This work finds, by PBE calculations with GPAW 26.7.0, the biaxial strain in the (010) plane for which the in-plane stress of Hf2TiMoSi2 (P2_1/m) equals 2.48 GPa to within 0.60 GPa. Within this study, simulations are restricted to -2.4, -1.2, +1.2 and +2.4 %.

We start at +2.4 % and obtain 5.21 GPa. At this stage the result is too high. It is known that more stretching needs more tensile stress. The search therefore moves to -1.2 %, which yields -3.05 GPa.

Next comes +1.2 %, the setting closest to the linear estimate of about +1.2 %. It gives 2.88 GPa. This lies within the tolerance of the target, so the search ends after three runs.